Among crystals of two elements: a crystal with a target band gap

For 10 crystals of two elements, a band gap of 5.43 eV is sought, within 0.10 eV. One candidate at a time is calculated, using PBE0+D3(BJ) in the unnamed code. The crystal structures were relaxed beforehand with PBEsol. This is a different method.

The candidates are listed below, with their known mean atomic mass.

```
candidate  structure  mean atomic mass (u)
Cu2O           Pn-3m                    48
MgH2          rutile                     9
MgH2            Imma                     9
Nb2O5           Pmmn                    38
Nb2O5           P2/m                    38
Nb2O5           Cmmm                    38
InAs        wurtzite                    95
AlN        rock salt                    20
AgBr        wurtzite                    94
Nb2O5         I4/mmm                    38
```

The choice is guided by earlier results for crystals of two elements. In these, a higher mean atomic mass mostly went with a smaller band gap.

The search begins with Nb2O5 (Pmmn). It gives 4.35 eV. The value is too low. The next candidate, MgH2 (rutile), has a lower mean atomic mass (9 u). For it, 5.50 eV is obtained. This crystal meets the requirement. The search is finished after two runs.